### The volume per atom of AlGa2InO6 (Cm) as a function of biaxial strain in the (010) plane

For AlGa2InO6 (Cm) I wanted the biaxial strain in the (010) plane at which the volume per atom reaches 11.46 Å³, within 0.02 Å³. I searched for it with SevenNet-l3i5 calculations in SevenNet 0.13.0. Runs can be done at -1.5, -0.75, 0, +0.75 and +1.5 % and at no other setting.

The first run, at 0 %, gave 11.57 Å³. The current value is too high. Stretching a crystal usually gives it more volume, so I chose −0.75 % as the next setting. It gave 11.45 Å³. Since this lies within the tolerance, no further runs were needed. The search took two runs in total. Between the runs, an interpolation puts the exact value of 11.46 Å³ at about −0.687 %.